**Adjusting biaxial strain in the (001) plane to reach a set in-plane stress for TaNbAs2 (Imm2)**

The biaxial strain in the (001) plane is sought at which TaNbAs2 (Imm2) has an in-plane stress of 2.91 GPa (tolerance 0.30 GPa). Runs are done with PBEsol in VASP 6.6.1. Only -1, -0.5, +0.5 and +1 % are available as settings for the runs.

At -1 %, the first calculation yields -3.37 GPa. Status: the value is too low. It is known that more stretching needs more tensile stress. Setting +0.5 % lies on the side this indicates, and its result is 1.44 GPa. Fitting a straight line to the last two results puts the target near +0.96 %. A run at +1 %, the nearest available setting, yields 2.93 GPa. The search ends here, since the result is close enough to the target. Total: three runs.